Among 9 crystals of space group P-4m2 that contain carbon, one with a lattice parameter a of 2.773 Å (tolerance 0.050 Å) is sought. Each candidate is calculated separately, TPSS in VASP 6.6.1. Already available for all candidates is the mean atomic mass:

```
candidate  mean atomic mass (u)
ScInSnC2                  60.50
ScZnInC2                  49.84
SiC3                      16.03
ScInHgC2                  76.88
PbC3                      60.81
ScInCdC2                  59.24
SnC3                      38.69
MoSiC2                    37.01
SiSn2C                    69.38
```

For crystals of space group P-4m2 that contain carbon, earlier results link mean atomic mass and lattice parameter a: where the mean atomic mass is higher, the lattice parameter a is mostly larger as well. This sets the order of the search. The search starts at MoSiC2, which gives a lattice parameter a of 3.126 Å. Too high, so a crystal with a lower mean atomic mass is next: SiC3 (mean atomic mass 16.03 u). It gives 2.804 Å. That is within the tolerance around the target of 2.773 Å, so this crystal is the answer. The search took two runs.